### On the pressure required for a given density of CoNi6PtSi8 (Pm)

The question is at which pressure the density of CoNi6PtSi8 (Pm) reaches 7.19 g/cm³, within 0.02 g/cm³. I approached it with PBEsol calculations in the unnamed plane-wave code. It should be said that the calculations are restricted to 0, 2.5, 5 and 10 GPa.

At 10 GPa, the calculation gives 7.44 g/cm³.

Because pressure raises the density, and the current value is too high, the appropriate next step is 2.5 GPa. The run there gives 7.19 g/cm³. This meets the target within the tolerance. The search is complete after two runs.